# A prescribed in-plane stress for Hf4AlN3 (P6_3/mmc) and the biaxial strain in the (0001) plane required to reach it

The biaxial strain in the (0001) plane at which the in-plane stress of Hf4AlN3 (P6_3/mmc) attains -4.183 GPa, to within 0.400 GPa, is to be determined. For this purpose, calculations are carried out with PBEsol using VASP. The settings open to calculation are restricted to -1, -0.5, +0.5 and +1 %.

The first run, at +1 %, gives 3.938 GPa.

Because the current result is too high and more stretching needs more tensile stress, the search proceeds to -0.5 %. The value found there is -2.077 GPa.

A straight line through the last two runs reaches the target at about -1.03 %. The nearest available setting is -1 %, which gives -4.285 GPa.

This value lies within the tolerance of the target, so the search is concluded after three runs.